**Required pressure for a target mean nearest-neighbour distance in Ga6InAs7 (R3m)**

This memo tracks a search on Ga6InAs7 (R3m). The pressure is varied until the mean nearest-neighbour distance is 2.4746 Å within 0.0050 Å. All runs use GFN1-xTB in tblite. The calculations cover 0, 2, 4, 6 and 8 GPa. No other settings are available.

Run 1 at 2 GPa gives 2.4613 Å.
Current result: too low. From physics, pressure usually brings the atoms closer together. So the search moves to 0 GPa. Result: 2.4868 Å.
The target 2.4746 Å sits between the results for 0 GPa and 2 GPa. These settings are neighbours, and no setting lies between them. Neither result is within the tolerance. Best result: 2.4868 Å, from 0 GPa. Estimated crossing point on a straight line: about 1.0 GPa.